At which share of Cl replaced by Br does the volume per atom of CsRbPdCl6 (F-43m) come to 31.6 Å³, within 0.2 Å³? Calculations with PBEsol in GPAW 26.7.0 answer the question. For this question, the data set offers runs at 0, 16.7, 50, 83.3 and 100 % and nowhere else.

A first run at 83.3 % returns 31.1 Å³. Too low, but one run leaves the direction unknown. We therefore run at 50 %, which yields 29.7 Å³. Drawing a straight line through the last two results, we expect the target at about 95 %. The run at 100 %, the nearest option, yields 31.7 Å³. This value falls within the tolerance of the target, so the search ends here after three runs.